Among 10 silicon-doped crystals, we searched for one with a substitution energy of 1.7 eV, within 0.1 eV, calculating one candidate at a time with GPAW 26.7.0 at the r2SCAN level.

Earlier calculations provide the change in volume per atom for every candidate, as summarized below.

| candidate | crystal structure | defect | change in volume (%) |
|---|---|---|---|
| AlGaIn2As4 | P3m1 | Si-doped, cell of 32 atoms | 0.2 |
| YAl2 | cubic Laves | Si-doped, cell of 24 atoms | −1.1 |
| GaB2As3 | P3m1 | Si-doped, cell of 24 atoms | 4.1 |
| Na3P | P6_3/mmc | Si-doped, cell of 24 atoms | 2.8 |
| Ge | diamond | Si-doped, cell of 32 atoms | −0.4 |
| AlGa3SbAs3 | Pmm2 | Si-doped, cell of 32 atoms | −0.1 |
| YAl2Ge2 | P-3m1 | Si-doped, cell of 30 atoms | −0.3 |
| CaCuP | P6_3/mmc | Si-doped, cell of 24 atoms | 1.2 |
| BaGa2H2 | P-3m1 | Si-doped, cell of 30 atoms | −0.8 |
| B3AsP2 | Pmm2 | Si-doped, cell of 24 atoms | 4.0 |

The choice among the candidates is guided by earlier results for silicon-doped crystals, in which a larger change in volume per atom mostly came with a higher substitution energy.

1. We began with Si-doped B3AsP2, whose substitution energy comes out as 2.3 eV.
2. Being too high, this led us to a candidate with a smaller change in volume per atom, namely Si-doped Na3P (2.8 %), for which the calculation gives 2.6 eV.
3. The result for Si-doped Na3P runs counter to the rule of thumb and lies further from the target, so the change in volume per atom does not settle the matter by itself. With the result above the target, we turned to Si-doped CaCuP, whose change in volume per atom of 1.2 % is smaller, and found 1.6 eV.

The search therefore ends with this crystal, which is the one that was sought.